**Screening crystals that contain nitrogen for a chosen minimum direct gap**

The task is to find which of 13 crystals that contain nitrogen has a minimum direct gap of 0.73 eV, within 0.07 eV. The minimum direct gap is calculated for one candidate at a time, with vdW-DF-cx in Quantum ESPRESSO. Atomic positions and cells were relaxed beforehand with PBE.

The table below lists the known mean atomic mass of each candidate.

\begin{tabular}{lr}
\hline
candidate & mean atomic mass (u) \\
\hline
ScAlIn2N4 (P3m1) & 45 \\
Al3InN4 (P-6m2) & 31 \\
YGaN2 (Cm) & 47 \\
AlGaSb2N4 (Pm) & 50 \\
AlGaIn2N4 (Pm) & 48 \\
AlInB2N4 (R3m) & 27 \\
AlGaIn2N4 (P3m1) & 48 \\
GaAlN2 (Cm) & 31 \\
Ti2N2O (Cmc2\_1) & 28 \\
GaN (wurtzite) & 42 \\
YIn3N4 (C2/m) & 61 \\
GaInN2 (P3m1) & 53 \\
Sc2In3N5 (R-3m) & 50 \\
\hline
\end{tabular}

Within crystals that contain nitrogen, the minimum direct gap is mostly smaller where the mean atomic mass is higher. This rule from earlier results directs the search.

The search starts with GaAlN2. The result is 2.72 eV.

The target is lower than this. A higher mean atomic mass is needed. YIn3N4, with 61 u, yields 0.64 eV.

The result is too low. So the search turns to a lower mean atomic mass. The choice is GaInN2, at 53 u. Its result is 0.20 eV.

GaInN2 does not follow the rule of thumb. Its result lies further from the target. Clearly the mean atomic mass is not the whole story, and the search continues. To bring the value up, we pick a crystal with a lower mean atomic mass: ScAlIn2N4, at 45 u. This gives 0.90 eV.

A linear estimate from the last two results gives a mean atomic mass of about 47 u. The closest remaining candidate is YGaN2, with 47 u. Its result is 1.22 eV.

The result for YGaN2 moved away from the target, against the rule of thumb. So the mean atomic mass is not all that counts. The search goes on. A higher mean atomic mass should bring the value down, so we try AlGaSb2N4 (50 u) and find 0.76 eV.

This value is close enough to the target. No further crystal is checked.